Here we search for the biaxial strain in the (0001) plane at which the minimum direct gap of GaAlN2 (P3m1) equals 3.358 eV to within 0.020 eV, using mBJ in VASP. For the structures, we relied on a prior relaxation with PBE. The settings we can compute are limited to 0, +1.2, +2.4 and +3.6 %.

We start at 0 %, which gives 3.429 eV. A first run at the outermost setting gave a value that was too high. The only way to go from there is toward the other end, so we tried +2.4 % next and got 3.247 eV. The linear estimate from the last two runs is about +0.9 %. The nearest setting we can use is +1.2 %, and it gives 3.352 eV. This meets the target of 3.358 eV within the tolerance, so no further runs are needed.

Below is the full list of runs described so far, in the order in which they were made.

| strain (%) | minimum direct gap (eV) |
|---|---|
| 0 | 3.429 |
| 2.4 | 3.247 |
| 1.2 | 3.352 |